The question here is which of 12 films that contain arsenic has an ionisation energy of 5.30 eV, within 0.03 eV. The ionisation energy is calculated for one candidate at a time with PBEsol in the unnamed plane-wave code.

As a starting point, the workflow draws on earlier calculations of the band gap, listed here for every candidate.

```
candidate           crystal structure    film  band gap (eV)
AlIn4As2P3(11-20)                 R3m   6.2 Å          0.525
Sr2ZnAsP(110)                  Cmc2_1  12.2 Å          0.721
Si3As3N(0001)                  P6_3/m   9.6 Å          1.198
In4AsP3(11-20)                   P3m1   4.2 Å          1.890
Ga4SbAsP2(11-20)                  R3m  10.0 Å          0.575
Zn6As3BrCl2(10-10)               P31m  18.5 Å          0.222
Al5SbAs3P(11-20)                  R3m   8.1 Å          0.851
Ga3AlAs4(11-20)                   R3m   6.0 Å          0.161
AlGaAg2As2I2(100)                  C2   9.2 Å          0.596
Ga2InAsP2(010)                   Imm2  12.0 Å          0.562
AlGa4As4P(010)                     Cm   4.0 Å          1.628
Ga2In3As3P2(11-20)                R3m   4.1 Å          1.597
```

Earlier results for films that contain arsenic indicate that a larger band gap mostly goes with a higher ionisation energy, and the workflow uses this to choose among the candidates.

The first calculation, for Ga4SbAsP2(11-20), yields 4.88 eV. This is too low, so the next candidate should have a larger band gap. The choice is Al5SbAs3P(11-20), whose band gap is 0.851 eV, and it gives 5.20 eV. The result falls short of the target, so the search moves to Ga2In3As3P2(11-20), whose band gap of 1.597 eV is larger. It gives 5.31 eV. This crystal satisfies the target within the tolerance, which ends the search after three runs.